We search 10 crystals of three elements for a density of 4.5 g/cm³ within 0.2 g/cm³, computing one candidate at a time with PBEsol in ABINIT 10.8.3. For each candidate you already know the mean atomic mass, as listed here.

| candidate | mean atomic mass (u) |
|---|---|
| AlGa2P3 (P3m1) | 43.23 |
| TiAgIr2 (P4/mmm) | 135.04 |
| MgAuSb (half-Heusler) | 114.35 |
| InAlN2 (P3m1) | 42.45 |
| Ga4SeS3 (Pm) | 56.76 |
| CaPb2Bi2 (P-3m1) | 174.49 |
| ZrTiO4 (C2/m) | 33.85 |
| In4AsN3 (P-43m) | 72.03 |
| Zr4CN3 (P4/mmm) | 52.37 |
| LuInO3 (R-3) | 67.56 |

We pick candidates with a simple rule that holds for crystals of three elements: a higher mean atomic mass usually comes with a higher density.

1. You start with LuInO3, which gives 8.6 g/cm³.
2. The result lies above the target. You move to a lower mean atomic mass and pick ZrTiO4 (33.85 u), which yields 4.4 g/cm³.

That matches the target of 4.5 g/cm³, and the search ends after two runs.